At which strain along [001] under uniaxial stress does the density of ZrTiO4 (I-4m2) reach 4.23 g/cm³, to within 0.01 g/cm³? Calculations with PBE in VASP can answer that. Not every setting is open to calculation. Runs can be carried out at -3, -1.5, 0, +1.5 and +3 % only.

The first run, at 0 %, gives 4.28 g/cm³. It is well established that stretching a crystal usually lowers its density. Given that the current value is too high, +3 % is the natural next choice, and it yields 4.23 g/cm³. That is within the tolerance, so the search ends after two runs.